The volume per atom of ZnHgS2 (P3m1) as a function of biaxial strain in the (0001) plane

Goal: a volume per atom of 21.304 Å³ for ZnHgS2 (P3m1), within 0.040 Å³, by choice of biaxial strain in the (0001) plane. The runs are done with LDA in VASP. Only the settings -3, -2, -1 and 0 % are available for runs.

The first run, at 0 %, gives 21.584 Å³.

The value so far is too high. Since stretching a crystal usually gives it more volume, the next run uses -2 %. It gives 21.058 Å³.

A straight line through the last two points hits the target at about -1.1 %. At -1 %, the closest available, we obtain 21.322 Å³.

The value is close enough to the target, so the search ends after three runs.